This example asks at which strain along [001] under uniaxial stress the volume per atom of SnS2 (Fd-3m) equals 22.21 Å³, to within 0.01 Å³. We answer it by calculations in CP2K with LDA. Calculations are available only at the following settings: -3.6, -2.4, -1.2 and 0 %.

Our starting point is −2.4 %, which gives 22.13 Å³. The value so far is too low. Since stretching a crystal usually gives it more volume, the next setting should lie on the side this indicates, so we try −1.2 %. It gives 22.22 Å³.

That is close enough to 22.21 Å³, and the search stops after two runs. By interpolation between the runs, we can estimate that exactly 22.21 Å³ is reached at about −1.33 %.